**Mean nearest-neighbour distance of Bi2Te2Se (single layer) as a function of share of Se replaced by S**

Goal: find the share of Se replaced by S at which Bi2Te2Se (single layer) has a mean nearest-neighbour distance of 2.9953 Å, within 0.0020 Å. We use PBEsol calculations in VASP. Values are available at 0, 33.3, 66.7 and 100 %. Other settings have no entries.

The search begins at 0 %, with a result of 3.0369 Å. At the end setting of the first run, the value was too high. So the search can only move one way. 66.7 % comes next, with a result of 3.0081 Å. The last two runs give a linear estimate of about 96 %. The next run is at 100 %, the nearest available setting. It gives 2.9959 Å. That is within the tolerance. In total the search took three runs.